**Searching crystals of space group R-3m for a target minimum direct gap**

Among 12 crystals of space group R-3m, one with a minimum direct gap of 3.08 eV, within 0.09 eV, is sought. Each candidate gets a separate PBE calculation in Quantum ESPRESSO. Before these calculations, all structures had been relaxed with PBEsol. The table lists the known mean atomic mass of each candidate.

| candidate | mean atomic mass (u) |
|---|---|
| SiGe3 | 61.5 |
| CdPb3Se4 | 131.2 |
| RbIF2 | 62.6 |
| HgPtF6 | 63.7 |
| InAlN2 | 42.5 |
| Cs4GaPCl12 | 58.8 |
| NaCu3O2 | 40.9 |
| MgCdSe2 | 73.7 |
| CdPb3Te4 | 155.6 |
| Mg3ZnSn2O8 | 36.0 |
| LaAlH6 | 21.5 |
| Sc3In2N5 | 43.5 |

In earlier results for crystals of space group R-3m, those with a higher mean atomic mass mostly have a smaller minimum direct gap. The choice of candidate follows this trend.

The search starts with CdPb3Se4, which gives 0.42 eV. A lower mean atomic mass should raise the result, so LaAlH6 (21.5 u) follows and gives 3.09 eV. This is the crystal the search was looking for.